Calculations with PBEsol, run in GPAW, were set up to find the thickness of a film with (110) faces at which the density of states near the Fermi level of CoNi (P4/mmm) reached 1.237 states/eV per atom, give or take 0.010 states/eV per atom. Only a fixed set of settings was available for the simulations: 5.1, 6.9, 8.6 and 10.3 Å.

At 8.6 Å, the starting point, the result was 1.290 states/eV per atom. The value was above the target, but one run gave no direction, so the next was made at 10.3 Å, giving 1.243 states/eV per atom. This result fell within the tolerance, so no further runs were needed. In all, the search took two runs.